Choosing the biaxial strain in the (100) plane that gives La2InNi2 (P4/mbm) a target volume per atom

The task in this exercise is to find the biaxial strain in the (100) plane that brings the volume per atom of La2InNi2 (P4/mbm) to 22.75 Å³, to within 0.04 Å³, using r2SCAN as implemented in VASP. Calculations are available only at the following settings: 0, +1.2, +2.4 and +3.6 %.

At 0 %, the first result is 22.50 Å³. Recall that stretching a crystal usually gives it more volume. The value so far being too low, the next run takes +2.4 %, and the result is 22.95 Å³. From a linear estimate based on the last two results, the target lies near +1.3 %. At +1.2 %, the closest setting, the result is 22.72 Å³. Since this result is within the tolerance of the target, no further run is needed.

The table below lists every run described above, in the order in which it was made.

| strain (%) | volume per atom (Å³) |
|---|---|
| 0 | 22.50 |
| 2.4 | 22.95 |
| 1.2 | 22.72 |